We sought the biaxial strain in the (110) plane at which the density of Ba3Mo2O7 (I4/mmm) reaches 6.95 g/cm³, within 0.01 g/cm³. The density was calculated with PBEsol in VASP. Only -3, -2, -1 and 0 % are available as settings for the runs.

We started at -3 %. This gives 7.13 g/cm³. The current result is too high. Because stretching a crystal usually lowers its density, the search moved to -2 %, which gave 7.05 g/cm³. The linear estimate is -0.8 %. The nearest setting we can use is -1 %. It gives 6.96 g/cm³. The result is close enough to 6.95 g/cm³, so no further runs were needed.